## Which strain along [11-20] under uniaxial stress brings the volume per atom of Zn2SeS (P3m1) to a set value?

At which strain along [11-20] under uniaxial stress does the volume per atom of Zn2SeS (P3m1) reach 22.012 Å³, within 0.020 Å³? You answer this with PBE calculations in VASP. You can run the calculation only at 0, +1.5, +3 and +4.5 %.

Run one uses 0 % and returns 21.881 Å³. So far the result is too low. We know that stretching a crystal usually gives it more volume. This tells us which side to search, and the next run uses +1.5 %, which gives 22.022 Å³. With this result the search is complete.